# Search for the strain along [001] under uniaxial stress at which Si2N2O (Cmc2_1) reaches a set volume per atom

At which strain along [001] under uniaxial stress does the volume per atom of Si2N2O (Cmc2_1) come to 12.187 Å³, within 0.010 Å³? I settle this with PBEsol calculations in VASP. I can run the calculations only at the following settings: -1, 0, +1 and +2 %.

At 0 %, the first calculation yields 12.000 Å³. The last run left the value too low. Given that stretching a crystal usually gives it more volume, the next setting should be +1 %. With it I get 12.093 Å³. I estimate the target at about +2.0 % with a straight line through the previous two runs. Running at +2 %, the nearest setting, I obtain 12.185 Å³. The result lies within the tolerance. I end the search after three runs.